Screening crystals of space group R3 by density

Which of 13 crystals of space group R3 had a density of 4.0 g/cm³, within 0.2 g/cm³? We calculated one candidate after another with PBE in Quantum ESPRESSO 7.5.

The known mean atomic mass of all candidates is given below.

```
candidate,mean atomic mass (u)
Pd4SeS7,60.76
TiCd2GeO6,44.13
Al3Ga4InO12,33.33
NaLiTa2S6,58.42
La2RuBiO6,68.39
V3GaO6,31.85
Ti2RuBiO6,50.18
LuAlGa2Se6,81.52
Sc2AlInO6,32.77
LaGa2BiO6,58.33
YSc3In4O12,43.75
KNiP3O9,23.91
YSc2AlO6,30.18
```

For crystals of space group R3, a higher mean atomic mass had mostly come with a higher density in earlier results, so the search followed that trend.

For the first candidate, KNiP3O9, the density came out as 2.6 g/cm³.

To bring the value up, we picked Al3Ga4InO12, with a higher mean atomic mass of 33.33 u, and obtained 5.6 g/cm³.

Following a straight line through the last two points to a mean atomic mass of about 28.31 u, we chose YSc2AlO6 (30.18 u). The result was 4.4 g/cm³.

The results from three runs and the search rule narrowed the mean atomic mass of the wanted crystal to between 23.91 u and 30.18 u. No untried candidate fell inside those bounds, so the search ended without a find. The closest value obtained was 4.4 g/cm³, for YSc2AlO6.